I want the share of Zn replaced by Mg at which Zn3Be2O5 (Imm2) has a formation energy of -2.16 eV/atom, to within 0.05 eV/atom. To find it, I run MACE-MPA-0+D3(BJ) calculations in MACE 0.3.16. I can only carry out calculations at 0, 33.3, 66.7 and 100 % and at no other setting.

A first run at 33.3 % yields -2.27 eV/atom. The result falls short of the target. I do not yet know the direction, so I try 0 % next, giving -2.02 eV/atom. The results for 0 % and 33.3 % lie on either side of the target of -2.16 eV/atom, and there is no setting between them. Neither is within the tolerance. The closer one is 33.3 %, with -2.27 eV/atom. By linear interpolation the target corresponds to about 19 %.